Question: at which pressure does the volume per atom of TiTaVGe3 (Imm2) reach 15.46 Å³, within 0.07 Å³? We answer this with r2SCAN calculations in VASP. Only the settings 0, 5, 10 and 15 GPa are available for runs.

At 0 GPa, the first calculation gives 16.94 Å³. So far the result is too high. From physics, pressure lowers the volume per atom. The next setting is chosen on the side this points to. 5 GPa gives 16.37 Å³. A straight line through the last two points hits the target near 13.0 GPa. Running at 15 GPa, the closest setting, gives 15.47 Å³. This value is close enough to the target of 15.46 Å³. The search took three runs.